Screening crystals that contain titanium for a chosen volume per atom

The task: find which of 13 crystals that contain titanium reaches a volume per atom of 49.44 Å³, within 0.40 Å³, calculating one candidate at a time with PBE in VASP 6.6.1.

The candidates and their known mean atomic mass are as follows:

```
candidate  structure  mean atomic mass (u)
TiIrSi4       P4/mmm                  58.7
HfTi2Ge3      P4/mmm                  82.0
Ti7Si16           Cm                  34.1
Ti2Ga3         Pm-3m                  61.0
Ti2W           P-6m2                  93.2
ScTiSe         P-6m2                  57.3
BaTiO3        P4/mmm                  46.6
BaTiO3            Cm                  46.6
HfTi2Ge3      P6/mmm                  82.0
Ti5Re3         Im-3m                  99.7
PbTiO3          P4mm                  60.6
TiSn5         P4/mmm                 106.9
SrTi2O4         P2/m                  35.3
```

For crystals that contain titanium, earlier results link a higher mean atomic mass to a larger volume per atom in most cases, which guides the choice of candidate.

The first result, for ScTiSe, is 19.48 Å³.

Too low. Moving to a higher mean atomic mass, the next candidate is TiSn5 (106.9 u), which yields 49.27 Å³.

The search therefore ends here with the crystal sought.